Screening crystals that contain boron by minimum direct gap

The task is to find, among 11 crystals that contain boron, a crystal with a minimum direct gap of 3.72 eV, to within 0.20 eV. Each candidate is calculated separately with PBEsol in ABINIT.

Earlier calculations give the formation energy of each candidate. The table below lists these values.

```
candidate         formation energy (eV/atom)
BP (zinc blende)                       -0.44
GaBP2 (P3m1)                           -0.15
Ga2BP3 (P3m1)                          -0.20
Ga2BP3 (Imm2)                          -0.29
B4Sb2AsP (P3m1)                         0.19
GaB2N3 (P3m1)                          -0.74
B2SbP (R3m)                             0.12
AlB4N5 (R3m)                           -1.16
LuBO3 (R-3c)                           -3.13
GaInBP3 (P3m1)                         -0.02
LiBO2 (P2_1/c)                         -2.43
```

Among crystals that contain boron, a higher formation energy has mostly gone with a smaller minimum direct gap in earlier results. This helps us decide which candidate to try. The first candidate is Ga2BP3 (Imm2), which gives 1.03 eV. Too low. To bring the value up, we move to a lower formation energy. The next candidate is LiBO2 with -2.43 eV/atom, and it gives 5.50 eV. The value is above the target. We therefore choose AlB4N5, which has a higher formation energy of -1.16 eV/atom, and obtain 3.76 eV. This is within the tolerance of the target, so this crystal is the one we were looking for.